## The pressure at which Al3GaS4 (I-42m) reaches a given lattice parameter c

Let us ask at what pressure the lattice parameter c of Al3GaS4 (I-42m) equals 5.745 Å, allowing a tolerance of 0.006 Å. The answer comes from calculations with PBEsol, made in VASP 6.6.1. Calculations are available only at the following settings: 0, 2.5, 5 and 7.5 GPa.

We begin at 0 GPa and obtain 5.797 Å. It helps here to recall that pressure usually shortens the lattice parameters. The value obtained so far is too high, so the next run uses 2.5 GPa, on the side this indicates, and yields 5.748 Å. That is within the tolerance, and the search stops here.